**The density of HfNb4C2N3 (R3m) as a function of biaxial strain in the (0001) plane**

At which biaxial strain in the (0001) plane does the density of HfNb4C2N3 (R3m) come to 9.01 g/cm³, within 0.01 g/cm³? We answer this with PET-OMat-S calculations in UPET. Runs are available at -1.6, -0.8, 0, +0.8 and +1.6 % and at no other setting.

At -1.6 %, the first calculation yields 9.10 g/cm³. It is known that stretching a crystal usually lowers its density. As the present result is too high, the search continues with 0 % and finds 8.97 g/cm³. A straight line through the two latest points meets the target near -0.49 %. At -0.8 %, the closest available setting, we obtain 9.03 g/cm³. Between -0.8 % and 0 %, two adjacent settings, the result passes through 9.01 g/cm³. Neither setting comes within the tolerance, and the search ends here. -0.8 % lies closest with 9.03 g/cm³. A straight line through both results meets the target at about -0.53 %.

All runs described so far appear below, listed in the order of execution.

| strain (%) | density (g/cm³) |
|---|---|
| -1.6 | 9.10 |
| 0 | 8.97 |
| -0.8 | 9.03 |